**Screening crystals of space group P4/mmm for a target elastic constant C11**

The question is which of 10 crystals of space group P4/mmm has an elastic constant C11 of 269 GPa, within 6 GPa. The elastic constant C11 is calculated with PBEsol in VASP, one candidate at a time.

From earlier calculations we already know the volume per atom of each candidate:

```
candidate  volume per atom (Å³)
Al2CuPt                   13.67
NbRh                      15.31
NbGaPb2O6                 12.52
CsLiNb2O6                 12.92
Sc2GaCo                   16.48
TaAlPb2O6                 12.17
FeNiPd2                   12.94
NiPd2Sn                   14.69
Al2GaInN4                  9.86
Co3Cu                     10.62
```

For crystals of space group P4/mmm, previous results suggest that the volume per atom and the elastic constant C11 tend to move in opposite directions. So a candidate with a larger volume per atom is likely to have a lower elastic constant C11. The calculation for Co3Cu, the first candidate, gives 367 GPa. Too high. A larger volume per atom should help, so FeNiPd2 is next, with a volume per atom of 12.94 Å³, and it gives 284 GPa. Drawing a straight line through the last two points, the target sits near a volume per atom of 13.36 Å³. The closest remaining crystal is Al2CuPt, at 13.67 Å³, which gives 258 GPa. So the search ends without a hit. Going by the results so far and the rule that guided the search, the crystal we want should have a volume per atom between 12.94 Å³ and 13.67 Å³, but none of the candidates left untried falls in that window. The closest we got was Al2CuPt's, at 258 GPa, after three runs.